Selection of a crystal from crystals of two elements for a set band gap

Among 10 crystals of two elements, a crystal with a band gap of 3.031 eV, to within 0.200 eV, was sought. Candidates were calculated one after another with evGW0@r2SCAN, using VASP. Structural relaxation had been carried out separately, with HSE06+D3, prior to these calculations.

Values of the mean atomic mass, already known for every candidate, are given in the table below.

| candidate | mean atomic mass (u) |
|---|---|
| AsCl3 (R-3) | 45.3 |
| ZrSe2 (CdI2 type) | 83.1 |
| MoS2 (P6_3/mmc) | 53.4 |
| HgO (Pnma) | 108.3 |
| AuCl3 (P2_1/c) | 75.8 |
| InSe (P-6m2) | 96.9 |
| HgI (I4/mmm) | 163.7 |
| HgCl2 (Pnma) | 90.5 |
| SO2 (Aea2) | 21.4 |
| CF4 (C2/c) | 17.6 |

In earlier results for crystals of two elements, crystals whose mean atomic mass was higher mostly had a smaller band gap. Candidates were chosen with this in mind. The first calculation, for CF4, yielded 15.185 eV. As the value exceeded the target, the next candidate was HgI, whose mean atomic mass was higher at 163.7 u. The result was 3.136 eV. With this result the search was complete, as the crystal met the target.